# Thickness of a film with (110) faces as a means of setting the mean nearest-neighbour distance of WGe2 (I4/mmm)

The aim here is to find the thickness of a film with (110) faces for which WGe2 (I4/mmm) has a mean nearest-neighbour distance of 2.5795 Å, within 0.0010 Å, using PBEsol calculations in GPAW. Runs are limited to 7, 9.4, 11.7 and 14 Å, and no intermediate settings are available.

The initial calculation at 7 Å yields 2.5763 Å. A value that is too low at the outermost setting leaves only one direction for the search. The next run therefore used 9.4 Å, and the value obtained was 2.5797 Å. With this, the target of 2.5795 Å is met within the tolerance, and the search stops here.